Aim: find which of 9 films with (001) faces has an ionisation energy of 5.87 eV, within 0.10 eV. The ionisation energy is calculated with HSE06 in VASP, one candidate at a time. Before these calculations, the structures had been relaxed with PBE. For each candidate, earlier calculations provide the band gap. These values are listed below.

| candidate | crystal structure | film | band gap (eV) |
|---|---|---|---|
| CdSbS2Cl(001) | Pnma | 6.4 Å | 2.0 |
| MgO(001) | rock salt | 4.3 Å | 4.7 |
| TiO2(001) | I4_1/amd | 12.1 Å | 2.8 |
| Zr3Ti3S4O8(001) | – | 8 Å, S at the surface | 2.5 |
| Ru2SiGe(001) | P2_1 | 9.7 Å | 0.4 |
| KNa2F3(001) | – | 8 Å, Na at the surface | 6.6 |
| Na2InCuP2(001) | P-4m2 | 7.1 Å | 0.8 |
| HfO2(001) | I4_1/amd | 5.3 Å | 5.1 |
| RbBH4(001) | F-43m | 13.9 Å | 6.7 |

Earlier data on films with (001) faces: band gap and ionisation energy mostly rise together. So a larger band gap points to a higher ionisation energy. This guides the selection.

Start with TiO2(001). The run gives 7.15 eV.

This is too high. The next choice is Na2InCuP2(001), whose band gap is smaller, at 0.8 eV. It gives 2.52 eV.

A straight line through the last two results puts the target at a band gap of about 2.2 eV. Closest among those left is CdSbS2Cl(001) (2.0 eV), which gives 6.25 eV.

Status after three runs: no crystal found. The wanted band gap lies between 0.8 eV and 2.0 eV, according to the data and the search rule. No candidate left to try has a band gap in this window. The closest result came from CdSbS2Cl(001) (6.25 eV).